The task: among 11 crystals that contain iron, find a crystal with a mean nearest-neighbour distance of 2.5165 Å, within 0.0200 Å. GPAW 26.7.0 with PBE calculates one candidate after another.

We start from the mean atomic mass of each candidate, which the table gives:

| candidate | structure | mean atomic mass (u) |
|---|---|---|
| Fe4Si3Sn | R3 | 53.3 |
| Fe3Co | Fm-3m | 56.6 |
| ScHf5FeSb2 | Amm2 | 137.4 |
| FeMo | CsCl type | 75.9 |
| FeMo4Se8 | F-43m | 82.4 |
| FeCoCl2F2 | Cmmm | 37.3 |
| FeCoMo4B4 | P4/m | 54.2 |
| KFe2S6 | Fd-3m | 38.1 |
| CrFeS2 | P-3m1 | 43.0 |
| MnFeNi2Ge2 | P-3m1 | 62.2 |
| FeO | R-3m | 35.9 |

Among crystals that contain iron, a higher mean atomic mass mostly goes with a larger mean nearest-neighbour distance, as earlier results show. The search uses this to choose its candidates.

1. A first calculation for FeCoCl2F2 yields 2.1775 Å.
2. This is too low, so the next candidate has a higher mean atomic mass: FeMo4Se8, with 82.4 u. It gives 2.4480 Å.
3. The result lies below the target. We therefore turn to ScHf5FeSb2, whose mean atomic mass of 137.4 u is higher, and obtain 2.7731 Å.

The search ends here without a match. The results so far, together with the rule that guides the search, place the wanted crystal at a mean atomic mass between 82.4 u and 137.4 u, but none of the untried candidates falls in that range. The closest result is that of FeMo4Se8, at 2.4480 Å.